## Matching a required volume per atom within a set of crystals that contain oxygen

The aim is to find, among 12 crystals that contain oxygen, one with a volume per atom of 10.69 Å³ to within 0.40 Å³. I compute the volume per atom for one candidate at a time using r2SCAN+D4 in VASP 6.6.1. The following table lists the mean atomic mass of all candidates, which is known beforehand.

| candidate | structure | mean atomic mass (u) |
|---|---|---|
| TeO3 | R-3c | 43.90 |
| BaO | NiAs type | 76.66 |
| LiAsO3 | R-3 | 25.97 |
| GaInCu2O4 | P2/m | 46.95 |
| LaClO | P4/nmm | 63.45 |
| Bi2SeO2 | I4/mmm | 105.79 |
| Pr2SO2 | P-3m1 | 69.18 |
| BaBiO3 | C2/m | 78.86 |
| Bi2O3 | Fd-3m | 93.19 |
| Zn2Al3GaO8 | R-3m | 29.24 |
| BaO2 | I4/mmm | 56.44 |
| CsNO | Amm2 | 54.31 |

Earlier results for crystals that contain oxygen show that those with a higher mean atomic mass mostly have a larger volume per atom. I use this trend to guide the choice of the next candidate.

I start with BaO2, whose volume per atom comes out as 16.44 Å³. Too high. A crystal with a lower mean atomic mass comes next, namely LiAsO3 at 25.97 u, which gives 9.33 Å³. Following a straight line through the last two results, the target should lie near a mean atomic mass of 31.80 u. The closest remaining candidate, Zn2Al3GaO8 at 29.24 u, gives 9.59 Å³. The result falls short of the target. I therefore choose TeO3, whose mean atomic mass is higher at 43.90 u, and obtain 11.33 Å³. I stopped the search once no untried candidate remained with mean atomic mass between 29.24 u and 43.90 u, the range implied by my results and by the search rule. In total I made four runs. The closest I came was TeO3's 11.33 Å³.